The question here is the biaxial strain in the (0001) plane at which the mean nearest-neighbour distance of InGe2SbTe5 (P3m1) comes to 2.903 Å, within 0.002 Å. It is answered by calculations with r2SCAN+rVV10 in VASP. Calculations can be done at -2.4, -1.2, 0, +1.2 and +2.4 % and at no other setting.

The first run, at +1.2 %, gives 2.929 Å. It is known that stretching a crystal usually moves its atoms apart. With the current value too high, the search continues at 0 %, which yields 2.916 Å. A straight line through the two latest results crosses the target near -1.2 %. The closest available setting is -1.2 %, and it yields 2.904 Å. This is within the tolerance, and the search ends.